**Which biaxial strain in the (100) plane gives the wanted mean nearest-neighbour distance for Al7CoCu4Ir4 (Cmm2)**

The question was which biaxial strain in the (100) plane brings the mean nearest-neighbour distance of Al7CoCu4Ir4 (Cmm2) to 2.500 Å, give or take 0.002 Å. I answered it with LDA runs in VASP. The calculations can only be done at -2.25, -1.5, -0.75 and 0 %, so those are the values to pick from.

At 0 %, the result was 2.512 Å. The value so far is too high. We know that stretching a crystal usually moves its atoms apart. So I tried -1.5 % next. It gives 2.489 Å. From the last two runs, a linear estimate gives roughly -0.78 %. So I ran -0.75 %, the nearest setting. That gave 2.501 Å. This lies within the tolerance of the target. The search took three runs.

For reference, this is the full list of runs in the order they were done.

```
strain (%)  mean nearest-neighbour distance (Å)
0                                         2.512
-1.5                                      2.489
-0.75                                     2.501
```